# Determination of the strain along [100] under uniaxial stress that yields a target minimum direct gap in Tl2ICl (Amm2)

For Tl2ICl (Amm2), the strain along [100] under uniaxial stress is sought at which the minimum direct gap comes to 2.92 eV, with a tolerance of 0.01 eV. The runs are GLLB-SC calculations performed in GPAW. Prior to these calculations, all structures were relaxed with PBEsol. The set of settings at which runs are possible is limited to -4.5, -3, -1.5 and 0 %.

At 0 %, the first calculation yields 2.83 eV. The search began at an extreme of the available settings. The value obtained there was too low, which leaves only settings on one side. Of these, -1.5 % is taken next and gives 2.90 eV. The last step was in the correct direction but too small. A further step to -3 % yields 2.92 eV. Since this is within the tolerance, the search terminates here, having required three runs.